Calculations with LDA in GPAW 26.7.0 were run on 8 sheets that contain tungsten, one at a time, to find one whose electron affinity reached 6.173 eV within 0.080 eV. Before these runs, the structures had been relaxed using PBE.

The table below records the band gap of the candidates, taken from earlier calculations.

| candidate | band gap (eV) |
|---|---|
| NbReWS6 | 1.26 |
| WMoSe4 | 1.45 |
| Re2WS6 | 0.35 |
| WMoO4 | 1.02 |
| WMo2S6 | 1.68 |
| WMoSe2S2 | 1.47 |
| WMoTe2S2 | 1.23 |
| Nb2WMoS8 | 0.00 |

The next candidate was chosen using earlier results for sheets that contain tungsten, in which a larger band gap mostly came with a smaller electron affinity.

First candidate: WMoSe2S2. Its electron affinity came out as 4.268 eV. To bring the value up toward the target, a smaller band gap was tried: Nb2WMoS8, at 0.00 eV, which gave 6.123 eV. Its result lay within the tolerance, so this was the crystal looked for. The search ended after two runs.